## Adjusting the biaxial strain in the (001) plane to set the density of LaN (rock salt)

This section describes a search: at which biaxial strain in the (001) plane does the density of LaN (rock salt) come to 7.008 g/cm³, within 0.010 g/cm³? The calculations were done with PBEsol, using GPAW. We can run the calculation at 0, +1, +2 and +3 %, and at no other setting.

A first run at +1 % yields 6.928 g/cm³. The result so far is too low, and stretching a crystal usually lowers its density. On that basis the search continues with 0 %, which returns 7.014 g/cm³. This is within the tolerance, so the search ends here. For reference, interpolating between runs gives about +0.07 % as the setting for exactly 7.008 g/cm³.